### Strain along [100] under uniaxial stress needed for a given minimum optical phonon frequency in YSc2N3 (Immm)

Target for YSc2N3 (Immm): minimum optical phonon frequency of 164.62 cm⁻¹, tolerance 1.00 cm⁻¹. The setting varied is strain along [100] under uniaxial stress. Calculations use PBEsol in VASP. Only -0.5, 0, +0.5 and +1 % are open for calculation.

The starting run, at 0 %, yields 155.85 cm⁻¹. Too low, and the direction is not yet known. Second run at +1 %: 135.57 cm⁻¹.

A straight line through the last two runs reaches the target near −0.43 %. Nearest available setting −0.5 % gives 164.49 cm⁻¹. This is within tolerance of the target, so the search ends.